Among 12 crystals that contain fluorine, we search for one whose minimum direct gap is 8.14 eV within 0.30 eV. The candidates are calculated one by one with G0W0@PBE, using VASP. Structural relaxation was done beforehand with r2SCAN. The mean atomic mass is known beforehand for all candidates and is given in the following table.

```
candidate                 mean atomic mass (u)
KMgF3 (cubic perovskite)                 24.08
KF (rock salt)                           29.05
PbClF (P4/nmm)                           87.22
RbPF6 (R-3)                              28.80
SbF3 (Fm-3m)                             44.69
KCdF3 (cubic perovskite)                 41.70
NbO2F (P4/mmm)                           35.98
K2SiF6 (Fm-3m)                           24.47
CsF (rock salt)                          75.95
Cd2HgF6 (P-3m1)                          59.93
KSrCO3F (P-6m2)                          29.39
ScZn2Se3F (P-6m2)                        61.66
```

In crystals that contain fluorine, as earlier results show, the minimum direct gap mostly decreases as the mean atomic mass becomes higher. This served as our guide in the search.

Our first candidate, PbClF, gives a minimum direct gap of 4.78 eV. The result is below the target. We therefore pick ScZn2Se3F, whose mean atomic mass is lower at 61.66 u, and obtain 2.45 eV. Against expectation, ScZn2Se3F took us further from the target. The mean atomic mass is clearly not the only factor, so we keep searching. To bring the value up, we take RbPF6, which has a lower mean atomic mass (28.80 u). This gives 12.20 eV. A linear estimate from the last two results gives a mean atomic mass of about 42.48 u. The closest remaining candidate is KCdF3, at 41.70 u. It gives 7.97 eV. This crystal is the one the search was after. Finding it took four runs in total.